# Search for the strain along [010] under uniaxial stress that sets the volume per atom of Hf4SiGeSn2O16 (Pmmm)

Using PET-OMat-S in UPET, runs at several settings of the strain along [010] under uniaxial stress are made until the volume per atom of Hf4SiGeSn2O16 (Pmmm) lies within 0.01 Å³ of 11.67 Å³. Calculations are available only at -1, -0.5, 0, +0.5 and +1 %.

The search begins at 0 %, with a result of 11.71 Å³.

So far the value is too high. The next setting, −0.5 %, is chosen on the side indicated by the fact that stretching a crystal usually gives it more volume, and it gives 11.67 Å³.

This meets the target of 11.67 Å³ within the tolerance, and no further runs are needed.